Using LDA in CP2K 2026.2, I searched for the pressure at which the calculated minimum direct gap of CaO (rock salt) equals 3.717 eV to within 0.007 eV. Calculations can be carried out only at the following settings: 0, 4, 8, 12 and 16 GPa.

I started the search at 0 GPa, which gave 3.770 eV. Starting from an extreme setting gave a value that was too high. With every remaining setting on one side, 4 GPa was tried next, and the result was 3.737 eV. From a linear estimate through the last two points, the target should lie at roughly 6.4 GPa. I chose 8 GPa as the nearest available setting, which gave 3.702 eV. Neither 4 GPa nor 8 GPa brought the result within the tolerance, although these adjacent settings bracket the target of 3.717 eV. The best of the two is 8 GPa, at 3.702 eV. By linear interpolation, the target would be met at approximately 6.3 GPa.